To find which of 12 films that contain tin has a surface energy of 0.33 J/m² within 0.03 J/m², we run PBEsol calculations in Quantum ESPRESSO, one candidate at a time.

Earlier calculations give the mean nearest-neighbour distance of each candidate, as listed below.

```
candidate,crystal structure,film,mean nearest-neighbour distance (Å)
SnPb(11-20),R-3m,6.8 Å,3.105
MgSnN2(11-20),R3m,3.4 Å,1.954
ZnSnSb2(001),P-4m2,18.8 Å,2.870
GeSnO4(100),Cmmm,6.5 Å,1.893
SiSn(11-20),NiAs type,3.8 Å,2.727
CoCu3Sn4(10-10),P-3m1,3.5 Å,2.511
SrMoSnO6(11-20),P312,8.0 Å,1.933
SnP(110),I4mm,5.4 Å,2.640
Cu2AgAuSn2(100),I4mm,4.1 Å,2.565
PtSn4(001),Ccce,12.8 Å,2.696
Cu2AuSn(001),Cmcm,8.8 Å,2.675
Na2HgSn(110),F-43m,7.6 Å,3.029
```

Earlier work on films that contain tin suggests a helpful rule for them: where the mean nearest-neighbour distance is larger, the surface energy is mostly lower. This guides the choice.

We begin with Cu2AgAuSn2(100), whose surface energy comes out as 0.93 J/m². With the result above the target, we try SnPb(11-20), whose mean nearest-neighbour distance of 3.105 Å is larger. Its result is 0.34 J/m². It therefore matches the target of 0.33 J/m², and the search is complete.